Search for the pressure that gives Ga4GeO8 (C2/m) the wanted lattice parameter b

At which pressure does the lattice parameter b of Ga4GeO8 (C2/m) reach 3.0080 Å, within 0.0020 Å? This was determined with PBE calculations in VASP. Only the settings 0, 3, 6 and 12 GPa were accessible in the calculations.

At 3 GPa, the initial value is 3.0394 Å. So far the result is too high, and pressure usually shortens the lattice parameters. The search therefore moves to 6 GPa, where the value is 3.0295 Å. A linear estimate from the last two points puts the target near 12.5 GPa, so the next run is at 12 GPa, the closest available setting. It yields 3.0080 Å. Since this is within the tolerance, no further runs are needed, and the search is complete after three runs.